**Search over biaxial strain in the (001) plane for a chosen density in In3Se2S (Cm)**

The aim is to find the biaxial strain in the (001) plane at which the density of In3Se2S (Cm) reaches 5.00 g/cm³, to within 0.02 g/cm³. The density is calculated with SevenNet-0+D3(BJ) in SevenNet. Calculations are available only at the following settings: -3, -1.5, 0, +1.5 and +3 %.

A first calculation at −1.5 % gives 5.30 g/cm³.
As the result to date is too high, and because stretching a crystal usually lowers its density, the search moves to 0 %. This gives 5.19 g/cm³.
A straight line through the last two runs reaches the target at about +2.6 %. The nearest available setting is +3 %, which gives 4.99 g/cm³.
The result agrees with the target of 5.00 g/cm³ within the tolerance, so the search stops here.